This section determines the biaxial strain in the (0001) plane that brings the volume per atom of Ni4Si3Ge (R3) to 11.97 Å³ within 0.01 Å³. The calculations use PBE in the unnamed plane-wave code. We can run the calculation only at -1, -0.5, 0, +0.5 and +1 %.

We begin at +1 % and obtain 12.08 Å³. So far the value is too high. Given that stretching a crystal usually gives it more volume, the search turns to +0.5 %, where the calculation yields 12.03 Å³. A straight line through the two latest runs meets the target near −0.10 %. The closest setting on offer is 0 %. It returns 11.97 Å³. This lies within the tolerance, and the search ends after three runs.

The runs discussed so far are summarised in the following table, in chronological order.

```
strain (%)  volume per atom (Å³)
1                          12.08
0.5                        12.03
0                          11.97
```